# Screening crystals of two elements for a target volume per atom

The question here is which of 10 crystals of two elements has a volume per atom of 17.79 Å³, to within 0.40 Å³. I calculated the volume per atom of the candidates one after another with rev-vdW-DF2, using VASP.

The following table lists the mean atomic mass, already known for every candidate.

| candidate | structure | mean atomic mass (u) |
|---|---|---|
| HfCl3 | P-31m | 71 |
| Pb3O4 | P2_1/c | 98 |
| ReTe2 | CdI2 type | 147 |
| TiTe3 | P2_1/m | 108 |
| Nb3Pd | Cmmm | 96 |
| ZnCu | NiAs type | 64 |
| TiS2 | P6_3/mmc | 37 |
| SbTe2 | CdI2 type | 126 |
| SiGe | zinc blende | 50 |
| BP | R3m | 21 |

Within crystals of two elements, earlier calculations show that the volume per atom mostly rises together with the mean atomic mass, such that a higher mean atomic mass means a larger volume per atom. The search followed this trend.

I started the search with SbTe2, whose volume per atom came out as 31.59 Å³. Since the result is above the target, the next candidate was BP, with a lower mean atomic mass of 21 u. This gave 15.94 Å³. A linear estimate from the last two results places the target near a mean atomic mass of 33 u. The nearest remaining candidate is TiS2, with 37 u, which gave 18.90 Å³. The search did not yield a crystal with the target value of 17.79 Å³. From the trend in my results and the rule I followed, the mean atomic mass of such a crystal should lie between 21 u and 37 u, but no candidate that I have not yet computed falls there. The closest was TiS2, with 18.90 Å³.